For BN (zinc blende), the aim is to find the biaxial strain in the (001) plane at which the density comes to 3.445 g/cm³ within 0.010 g/cm³. Calculations with r2SCAN, carried out in VASP, settle the matter. The search is confined to the settings -2, -1, 0, +1 and +2 %, since these are the only ones at which a run can be made.

A first calculation at 0 % yields 3.494 g/cm³. It is known that stretching a crystal usually lowers its density. With the current value too high, this fixes the side on which the search must continue, and the run with +2 % returned 3.388 g/cm³. A straight line through the last two runs reaches the target at about +0.9 %. The nearest available setting is +1 %, which gives 3.440 g/cm³. That is close enough to 3.445 g/cm³, so no further run is needed.